Using PBE+D3(BJ) in VASP 6.6.1, we determine the pressure at which As2Te2O (P4/nmm) attains a density of 6.835 g/cm³, to within 0.030 g/cm³. We compute this quantity only at 0, 2, 4 and 6 GPa.

A first calculation at 0 GPa gives 6.387 g/cm³. Because pressure raises the density and the present value is too low, we choose 2 GPa as the next setting. It gives 6.592 g/cm³. From a linear estimate, the target lies at about 4.4 GPa. The nearest setting we can use is 4 GPa, and it yields 6.771 g/cm³. Since the step points in the right direction but is too small, the next run is at 6 GPa. It yields 6.934 g/cm³. Between 4 GPa and 6 GPa, two adjacent settings, the result passes through the target of 6.835 g/cm³ without either run landing within the tolerance. The better of the two is 4 GPa, at 6.771 g/cm³. A linear estimate puts the crossing at roughly 4.8 GPa.

The following table collects every run in the order we carried it out.

| pressure (GPa) | density (g/cm³) |
|---|---|
| 0 | 6.387 |
| 2 | 6.592 |
| 4 | 6.771 |
| 6 | 6.934 |